We ask at which strain along [0001] under uniaxial stress the uniaxial stress of SiO2 (P3_221) reaches 1.899 GPa, within 0.200 GPa. WC calculations in GPAW answer this. Calculations are available only at -2, -1, +1 and +2 %.

We start at +1 %. This gives 0.897 GPa. So far the value is too low. The next setting is +2 %, chosen because more stretching needs more tensile stress. It gives 1.783 GPa. The tolerance is met, and the search ends here.